**Finding the strain along [001] under uniaxial stress that gives ZrSnS4 (P2/m) a chosen transverse strain**

This section searches for the strain along [001] under uniaxial stress that gives ZrSnS4 (P2/m) a transverse strain of −0.304 %, within 0.060 %, using PBE+D3(BJ) in VASP 6.6.1. Runs are limited to -2, -1, +1 and +2 %, and no other setting can be chosen.

The search begins with a run at +2 %, which gives −0.519 %.

The next run uses +1 %. It was chosen because the value so far is too low and because a crystal that is stretched in one direction usually shrinks across it. The result is −0.262 %.

Since this is close enough to −0.304 %, within the tolerance, no further runs are needed. The search took two runs in total.

If one interpolates between the runs, −0.304 % itself falls at about +1.16 %.